A crystal with a chosen phonon-limited electron mobility at 300 K among crystals that contain gallium

This entry follows a search among 14 crystals that contain gallium for a phonon-limited electron mobility at 300 K of 315.1 cm²/(V s), to within 70.0 cm²/(V s). Each candidate was calculated in turn with PBEsol in Quantum ESPRESSO. The mobility also draws on other calculations: HSE06 bands from VASP, and GGA electron–phonon couplings from Quantum ESPRESSO.

The effective electron mass of each candidate is known from earlier calculations and listed below.

<table>
<tr><th>candidate</th><th>structure</th><th>electron mass (mₑ)</th></tr>
<tr><td>ScAl2GaN4</td><td>R-3m</td><td>0.458</td></tr>
<tr><td>GaN</td><td>zinc blende</td><td>0.157</td></tr>
<tr><td>Ga2InN3</td><td>P3m1</td><td>0.073</td></tr>
<tr><td>ScGaN2</td><td>R3m</td><td>0.222</td></tr>
<tr><td>GaAlAs2</td><td>R3m</td><td>0.061</td></tr>
<tr><td>Al2GaN3</td><td>I4/mmm</td><td>0.454</td></tr>
<tr><td>GaBPN</td><td>P3m1</td><td>0.236</td></tr>
<tr><td>Al2GaBN4</td><td>I-42m</td><td>0.385</td></tr>
<tr><td>Al2GaN3</td><td>P-3m1</td><td>0.355</td></tr>
<tr><td>Al2GaInN4</td><td>R3m</td><td>0.183</td></tr>
<tr><td>GaHO2</td><td>Pmn2_1</td><td>0.290</td></tr>
<tr><td>GaAlN2</td><td>R3m</td><td>0.223</td></tr>
<tr><td>AlGa2BN4</td><td>P-42m</td><td>0.288</td></tr>
<tr><td>ScGa2N3</td><td>I-4m2</td><td>0.245</td></tr>
</table>

For crystals that contain gallium, previous calculations suggest a simple rule: where the effective electron mass is larger, the phonon-limited electron mobility at 300 K is mostly lower. The next candidate is picked accordingly.

First in line is Al2GaInN4. Its phonon-limited electron mobility at 300 K is 807.5 cm²/(V s). Since the value is too high, the next candidate should have a larger effective electron mass. That is ScGa2N3, at 0.245 mₑ, and it yields 1053.5 cm²/(V s). The result for ScGa2N3 moved away from the target, against the rule of thumb, so the effective electron mass is not all that matters. The search continues. Since the value is too high, the next candidate should have a larger effective electron mass. That is Al2GaN3 (P-3m1), at 0.355 mₑ, and it yields 502.4 cm²/(V s). Drawing a straight line through the two most recent results gives an effective electron mass of roughly 0.392 mₑ. Among those left, Al2GaBN4 (0.385 mₑ) is nearest, and its result is 630.8 cm²/(V s). Here Al2GaBN4 moved the result away from the target, against expectation from the rule of thumb. The effective electron mass alone does not settle it, and we go on. Since the value is too high, the next candidate should have a larger effective electron mass. That is Al2GaN3 (I4/mmm), at 0.454 mₑ, and it yields 317.6 cm²/(V s). So this is the crystal we were after, and no further candidates need checking.